Here the question is which of 8 point defects in crystals that contain tin reaches a maximum gap near the Fermi level of 0.64 eV, within 0.04 eV. The candidates are calculated with PBE in GPAW, one at a time.

Earlier calculations already give the distance to the site's neighbours of each candidate, as listed in the table below.

```
candidate,crystal structure,defect,mean distance to neighbours (Å)
SnSe2,–,"4.17% Br, sheet",2.979
Ba2ZrSnO6,P4/mmm,"Sb-doped, cell of 40 atoms",2.080
SnBiSbTe4,–,"I-doped, sheet, cell of 28 atoms",3.362
GeSnTeSe,R3m,"Sb-doped, cell of 28 atoms",2.801
GeSnC2,P3m1,"Al-doped, cell of 32 atoms",2.065
ScSnSe2I,I-4m2,"Al-doped, cell of 25 atoms",2.780
Si5SnC6,P3m1,5.56% N,2.035
Cu2ZnSnSe4,I-42m,"Ag-doped, cell of 32 atoms",2.618
```

Since earlier results for point defects in crystals that contain tin show that a larger distance to the site's neighbours mostly goes with a smaller maximum gap near the Fermi level, we can use the distance to the site's neighbours to guide the choice.

The search starts with Al-doped GeSnC2, which gives 1.44 eV. This is too high, so a crystal with a larger distance to the site's neighbours comes next: SnSe2 with 4.17% Br, with 2.979 Å. It gives 0.73 eV. Too high. I-doped SnBiSbTe4, with a larger distance to the site's neighbours of 3.362 Å, comes next. It yields 0.61 eV. With this result the search ends: this crystal is the one that was looked for.